The aim here is to find, among 12 crystals that contain cadmium, one with a formation energy of −1.778 eV/atom to within 0.060 eV/atom. Each candidate is calculated in turn using MACE-MPA-0 in MACE 0.3.16.

The mean nearest-neighbour distance of every candidate is already known from earlier calculations. The table below collects these values.

| candidate | structure | mean nearest-neighbour distance (Å) |
|---|---|---|
| Ca3Li3CdPb | R-3m | 3.367 |
| Mn2Cd2AsPI2 | P3m1 | 2.741 |
| Zn2CdHg2Te5 | Imm2 | 2.754 |
| ZnGaIn3CdO8 | R3m | 2.089 |
| ZnCdSeS | Pmm2 | 2.466 |
| MnCd3Te4 | Pmm2 | 2.821 |
| MgZn2CdGe2O8 | Imm2 | 1.968 |
| MnCdTe2 | P-3m1 | 2.962 |
| Ti3Cd2Ni3Si | Amm2 | 2.475 |
| CdFe4P4S | I4/mmm | 2.216 |
| MgZnCdSnO4 | Pmmm | 2.319 |
| CdPbTe2 | P3m1 | 2.960 |

Among crystals that contain cadmium, earlier results indicate that the mean nearest-neighbour distance and the formation energy tend to rise together. This is used to guide the choice.

The first candidate is ZnCdSeS, with a formation energy of −0.686 eV/atom. Too high, so a smaller mean nearest-neighbour distance is called for. The next choice is MgZn2CdGe2O8, at 1.968 Å, and it yields −1.787 eV/atom. This crystal fits the target of −1.778 eV/atom, which ends the search.